The question addressed was which of 8 crystals with the cubic perovskite structure attains a maximum zone-centre phonon frequency without LO shift of 468 cm⁻¹, within 30 cm⁻¹. The maximum zone-centre phonon frequency without LO shift was calculated successively for single candidates, using r2SCAN with VASP 6.6.1.

Values of mean nearest-neighbour distance from earlier calculations are collected below for all candidates.

```
candidate  mean nearest-neighbour distance (Å)
CaWO3                                   2.1385
CsGeI3                                  3.2096
KVF3                                    2.2367
CaZrO3                                  2.2277
CsCdF3                                  2.4296
CsGeCl3                                 2.8513
KCuH3                                   1.9988
CsGeBr3                                 2.9948
```

Earlier results for crystals with the cubic perovskite structure show that those with a larger mean nearest-neighbour distance mostly have a lower maximum zone-centre phonon frequency without LO shift. This is used to guide the choice of candidates. The calculations began with CsCdF3, whose maximum zone-centre phonon frequency without LO shift came out as 386 cm⁻¹. A result below the target was obtained, so CaZrO3 was selected, having a smaller mean nearest-neighbour distance of 2.2277 Å. The calculation gave 611 cm⁻¹. Drawing a straight line through the previous two results pointed to a mean nearest-neighbour distance of about 2.3560 Å. Among those left, KVF3 (2.2367 Å) was closest. Its result was 487 cm⁻¹. This crystal meets the tolerance and is recorded as the result of the search, which required three runs.